Choice of pressure for a target minimum optical phonon frequency in AlGa2P2N (Imm2)

For AlGa2P2N (Imm2) I look for the pressure that brings the minimum optical phonon frequency to 92.3 cm⁻¹ within 0.4 cm⁻¹. The runs are SevenNet-0 calculations done in SevenNet. Only the settings 0, 5, 10 and 20 GPa are open to calculation.

I start at 20 GPa and obtain 81.0 cm⁻¹.

The first run used a setting at one end of the available range, and its result was too low. Only the settings on one side of it are left, so I run 5 GPa next. It gives 92.4 cm⁻¹.

This meets the target of 92.3 cm⁻¹ within the tolerance, so no further run is needed.

If I interpolate between the runs, exactly 92.3 cm⁻¹ falls at roughly 5.13 GPa.